# Finding a crystal with a given minimum direct gap among films that contain strontium

The question was which of 9 films that contain strontium has a minimum direct gap of 1.85 eV, within 0.20 eV. The minimum direct gap was calculated with r2SCAN+rVV10 in the unnamed plane-wave code, for one candidate at a time. The mean nearest-neighbour distance of each candidate is known from earlier calculations and is listed below.

| candidate | crystal structure | film | mean nearest-neighbour distance (Å) |
|---|---|---|---|
| SrGeF6(001) | Fm-3m | 12.6 Å | 1.8642 |
| Sr2Ca2BiSbO(100) | I4mm | 9.5 Å | 2.7228 |
| Sr3SiO(100) | Pnma | 10.6 Å | 2.6307 |
| SrCaCu2P2(11-20) | P-3m1 | 4.0 Å | 2.4204 |
| SrNiO3(10-10) | P6_3mc | 9.3 Å | 1.9983 |
| SrTa2O6(10-11) | P-31m | 10.4 Å | 1.9663 |
| SrW2O6(010) | C2/m | 4.4 Å | 1.8827 |
| SrAlGaSe4(101) | P4/nbm | 7.2 Å | 2.4342 |
| BaSrCa2Sb2O(100) | I4mm | 4.8 Å | 2.7086 |

The candidates were chosen with the help of earlier results for films that contain strontium, in which a larger mean nearest-neighbour distance mostly goes together with a smaller minimum direct gap. First, SrW2O6(010) was calculated, with a result of 3.17 eV. The result exceeded the target, and SrNiO3(10-10), whose mean nearest-neighbour distance was 1.9983 Å, was chosen for its larger mean nearest-neighbour distance. It gave 1.87 eV. This crystal is therefore the one that was looked for, and the search was ended there.